This page records a search among 11 crystals of space group I-4m2 for a density of 4.9 g/cm³, within 0.1 g/cm³. Each candidate is calculated in turn with MACE-MPA-0+D3(BJ) in MACE 0.3.16. The candidates are listed with their known mean atomic mass.

| candidate | mean atomic mass (u) |
|---|---|
| RbInH4 | 34.1 |
| Zn4CdSe5 | 76.9 |
| In5SbAs4 | 99.6 |
| AlGa2N3 | 34.7 |
| Al2In3As5 | 77.3 |
| ZrHfGe2O8 | 45.2 |
| GaIn2As3 | 87.4 |
| BaSrCu4O4 | 54.3 |
| RbAlH4 | 19.4 |
| RbGaH4 | 26.5 |
| AlGa4As5 | 68.0 |

For crystals of space group I-4m2, earlier results indicate that the density is mostly higher when the mean atomic mass is higher. This trend was applied when selecting candidates.

1. The search is started with Zn4CdSe5. Its density is found to be 5.3 g/cm³.
2. The result is above the target. AlGa4As5, whose mean atomic mass is lower (68.0 u), is calculated next, and 4.9 g/cm³ is obtained.

Since the result lies within the tolerance of the target, the search among the crystals is ended here, after two runs.